At which pressure does the lattice parameter a of TaNbV2Si4 (Pmmm) come to 3.3049 Å, within 0.0030 Å? Calculations with PET-OMAD-S, performed in UPET 0.3.1, are used to answer this. Only the following settings can be evaluated: 0, 4, 8 and 16 GPa.

The starting point is 0 GPa. The result there is 3.3237 Å.

The value so far is too high. Since pressure usually shortens the lattice parameters, the next run uses 8 GPa, which gives 3.2894 Å.

Using a linear estimate from the last two runs, the target lies at about 4.4 GPa. The nearest available setting, 4 GPa, gives 3.3058 Å.

This is within the tolerance of the target, and the search ends.